At what biaxial strain in the (001) plane does the minimum direct gap of GaP (zinc blende) come to 1.87 eV, within a tolerance of 0.01 eV? Calculations with PBEsol in VASP 6.6.1 are used to find out. Calculations for this entry are available only at -1, -0.5, 0, +0.5 and +1 %.

The first run, at 0 %, gives 1.82 eV. The value lies below the target. With only one point it is unclear in which direction to move, so the next run is at +1 %. It gives 1.66 eV.

A straight line through the last two runs reaches the target at about -0.31 %. The nearest available setting is -0.5 %, which gives 1.85 eV. The direction is right but the distance too short. At -1 %, further along, the value comes out at 1.87 eV. This meets the target of 1.87 eV within the tolerance, and the search is complete.